**Search among crystals that contain beryllium for a crystal with a given formation energy**

Among 12 crystals that contain beryllium, a crystal with a formation energy of −0.3474 eV/atom, within 0.0800 eV/atom, was sought. Candidates were calculated one after another using SevenNet-0 in SevenNet 0.13.0. Values of mean nearest-neighbour distance for each candidate, taken from earlier calculations, were as follows.

| candidate | mean nearest-neighbour distance (Å) |
|---|---|
| Zn2Be2SeS3 (P3m1) | 2.227 |
| ZnBe3SO3 (Pm) | 1.723 |
| ZnBe2Cd2Te5 (R3m) | 2.576 |
| RbNaBeF4 (P6_3) | 1.853 |
| Be2Fe2CoNiSi2 (P-4m2) | 2.327 |
| CaBe3O4 (Amm2) | 1.670 |
| Be3CdO4 (Amm2) | 1.676 |
| Lu2BeP2S (P-6m2) | 2.357 |
| ZnBeSe2 (I-42d) | 2.320 |
| Be2TeSe (P-4m2) | 2.319 |
| BeS (wurtzite) | 2.110 |
| BeGeN2 (I-42d) | 1.802 |

The choice was guided by earlier results for crystals that contain beryllium: in most of them, a larger mean nearest-neighbour distance came with a higher formation energy.

Starting with Zn2Be2SeS3, the result was −0.8407 eV/atom.

Since the last result fell short of the target, Lu2BeP2S was tried next, as its mean nearest-neighbour distance of 2.357 Å was larger. It gave −1.0459 eV/atom.

Lu2BeP2S went against the expected trend, moving the result away from the target. Since mean nearest-neighbour distance did not account for this alone, the search continued. Being too low, the value called for a crystal with a larger mean nearest-neighbour distance. ZnBe2Cd2Te5, at 2.576 Å, was chosen and gave −0.3872 eV/atom.

This crystal was accepted as the one sought, which ended the search.